# Cu5AgSn2 (Pm): transverse strain controlled by strain along [100] under uniaxial stress

At which strain along [100] under uniaxial stress does Cu5AgSn2 (Pm) attain a transverse strain of −0.575 %, to within 0.060 %? This was determined from LDA calculations performed with VASP. Calculations are available only at the following settings: -1.5, -0.75, +0.75 and +1.5 %.

The search started at −0.75 % with a result of 0.295 %. It is known that a crystal that is stretched in one direction usually shrinks across it. As the value so far was too high, the search moved to +1.5 %, where the result was −0.553 %. The result is within the tolerance, so no further runs were required.